The question here is at which strain along [1-100] under uniaxial stress the transverse strain of TaMoSeS3 (P3m1) reaches -0.29 %, within 0.04 %, and calculations with rev-vdW-DF2 in VASP 6.6.1 are used to answer it. Only the settings -2, -1, +1 and +2 % are open to calculation, which means that the value in question has to be located within this fixed set.

The search opens with a run at -2 %, which gives 0.44 %.
It is known that a crystal that is stretched in one direction usually shrinks across it. With the current value too high, this fixes the side on which the search must continue, and the run with +1 % returned -0.20 %.
The direction was right but the step too small, so the next run is made further on, at +2 %, and gives -0.40 %.
Between +1 % and +2 % there is no further setting to try, and neither of them brings the result within the tolerance of the target. The closest approach is that of +1 %, which gives -0.20 %. If the result varied linearly between the two, it would reach -0.29 % at about +1.4 %.